## The shear strain between [010] and [001] that gives TiSnPb2O6 (Pmm2) a chosen mean nearest-neighbour distance

For TiSnPb2O6 (Pmm2), the mean nearest-neighbour distance depends on shear strain between [010] and [001]. The aim is a value of 2.0590 Å, within 0.0006 Å. The calculations are done with SevenNet-l3i5 in SevenNet 0.13.0. The settings at which a calculation may be performed are restricted to 0, +1.8, +3.6 and +5.4 %.

A first calculation at 0 % gives 2.0714 Å.

The first run used a setting at one end of the range. Its result was too high. Only settings on one side remain. The next run uses +3.6 %. It gives 2.0603 Å.

The direction was right. The step was too short. So +5.4 % is next, and it gives 2.0589 Å.

The target is 2.0590 Å, and this is within the tolerance. We stop here.

The runs can be interpolated. They place the exact value of 2.0590 Å near +5.27 %.